The aim is a lattice parameter a of 5.5823 Å for NbCu3S4 (P-43m), with a tolerance of 0.0090 Å. The required share of S replaced by Se is located by a series of PBE calculations in VASP. The settings considered here are restricted to 0, 25, 50, 75 and 100 %.

Starting at 50 %, the calculation gives 5.6340 Å.

This value is too high, and a single run does not show in which direction to proceed, so a second run is made at 100 %. It gives 5.7280 Å.

A linear estimate from the last two runs places the target near 22 %. The closest setting available is 25 %, and it yields 5.5874 Å.

The result is therefore sufficiently close to the target of 5.5823 Å, and no further runs were needed.